Using r2SCAN in Quantum ESPRESSO 7.5, we search 9 crystals that contain tantalum for one with a band gap of 2.19 eV, allowing a deviation of 0.20 eV. Candidates are calculated one at a time. Note the two steps: the structures were relaxed with PBEsol, and the properties were calculated afterwards with a different method. Here are the candidates with their mean atomic mass, which is known in advance.

| candidate | structure | mean atomic mass (u) |
|---|---|---|
| TaC | rock salt | 96 |
| CsLiTa2O6 | Fm-3m | 60 |
| LiTaO3 | R3c | 47 |
| Ta2Si | I4/mcm | 130 |
| TiTaRu2 | P4/mmm | 108 |
| LiTaO3 | Cmcm | 47 |
| LaTa2AgO7 | P4/mmm | 66 |
| TaNbO4 | Cmmm | 56 |
| TaVO5 | P2/m | 45 |

Earlier results for crystals that contain tantalum show that those with a higher mean atomic mass mostly have a smaller band gap. We use this to guide the choice of the next candidate.

First, we calculate TiTaRu2. The result is 0.00 eV. Since the result is below the target, we look for a lower mean atomic mass. LaTa2AgO7, at 66 u, gives 2.11 eV. That is close enough to 2.19 eV, and the search among the crystals is complete.